Target minimum direct gap across crystals that contain yttrium

The aim is to find, among 10 crystals that contain yttrium, one with a minimum direct gap of 4.89 eV, within 0.10 eV. Candidates are calculated one by one with PBE in the unnamed code.

From earlier calculations, the candidates have the following mean nearest-neighbour distances:

| candidate | structure | mean nearest-neighbour distance (Å) |
|---|---|---|
| LuYAl2O6 | P4/mmm | 2.00 |
| YAl3O6 | R3 | 1.92 |
| SrY4PbO8 | Amm2 | 2.29 |
| YSc3GaN5 | R3m | 2.26 |
| Sr2YInTe5 | Cmc2_1 | 3.01 |
| KYHf2O6 | Fm-3m | 2.23 |
| YAl2N3 | Cmcm | 2.00 |
| YTaO4 | P2_1 | 2.04 |
| LaYTa2S8 | Cm | 2.46 |
| YAlIn2N4 | Cm | 2.06 |

Within crystals that contain yttrium, earlier results indicate that the minimum direct gap is mostly smaller where the mean nearest-neighbour distance is larger. This guides which candidate comes next.

The first run, on SrY4PbO8, yields 3.20 eV.

The value falls short of the target, which points to a smaller mean nearest-neighbour distance. YAl3O6, with 1.92 Å, gives 4.95 eV.

That matches the target of 4.89 eV, so this is the crystal sought. The search ends after two runs.